### The volume per atom of In2AsP (R3m) as a function of biaxial strain in the (0001) plane

The task is to find the biaxial strain in the (0001) plane that brings the volume per atom of In2AsP (R3m) to 26.8 Å³ within 0.1 Å³. To this end, calculations were performed with GFN1-xTB in tblite 0.8.0. The runs are restricted to -1.5, 0, +1.5 and +3 %, and no other settings are available.

The initial run was made at +1.5 % and produced 27.7 Å³. The value obtained so far is too high. Since stretching a crystal usually gives it more volume, the next run was made at 0 %, which gives 27.2 Å³.

A linear estimate from the last two results places the target at about −1.2 %. The run was made at −1.5 %, the closest setting available, and yielded 26.8 Å³. This value agrees with the target of 26.8 Å³ within the tolerance, and the search ends here.